We wanted to find the strain along [100] under uniaxial stress at which TiSi2 (Fddd) had a uniaxial stress of 3.92 GPa, give or take 0.80 GPa. For that we ran LDA in GPAW. Only the settings -2.4, -1.2, +1.2 and +2.4 % are admissible for the calculations.

Our first try was at −2.4 %, which came out at −8.44 GPa. At this point the value was too low. We knew that more stretching needs more tensile stress, so we moved to +1.2 %, which gave 3.78 GPa. This result was close enough to the target of 3.92 GPa, and the search ended after two runs.